Finding the pressure that gives KI (rock salt) a chosen band gap

Suppose we need the band gap of KI (rock salt) to be 4.26 eV, to within 0.03 eV. At which pressure does that happen? Calculations with PBEsol in FLEUR can tell us. One detail to keep in mind is that the crystal structures were relaxed with r2SCAN before these calculations were made. Before you choose, check which settings are available. The calculations exist only for 0, 1.5, 3 and 4.5 GPa.

Starting at 0 GPa, the result is 3.79 eV. With the first run at the end of the range and its value too low, the settings on one side are all that is left. The run with 1.5 GPa gives 4.00 eV. Next, we draw a straight line through the last two points. It meets the target near 3.4 GPa, so we run at 3 GPa, the closest setting, and get 4.17 eV. The last step went the right way but not far enough, so we go further, to 4.5 GPa. This gives 4.32 eV. The search ends without a match. The target of 4.26 eV lies between the results for 3 GPa and 4.5 GPa, which are neighbouring settings, but neither result is within the tolerance. The closer one is 4.5 GPa, with 4.32 eV. A straight line between the two results reaches the target at about 3.9 GPa.